For BaPbO3 (Imma), the strain along [100] under uniaxial stress is to be found at which the volume per atom equals 15.888 Å³ to within 0.006 Å³. The question is answered by calculations with PET-OMAD-S, using UPET. No settings other than -0.5, 0, +0.5 and +1 % were considered in the calculations.

The search is started at 0 %, where 15.810 Å³ is obtained.

The next run used +1 %, which gave 15.886 Å³. This setting was chosen on the side indicated by physics, since stretching a crystal usually gives it more volume and the preceding value was too low.

The target 15.888 Å³ is thereby reached within the tolerance, and no further runs were made.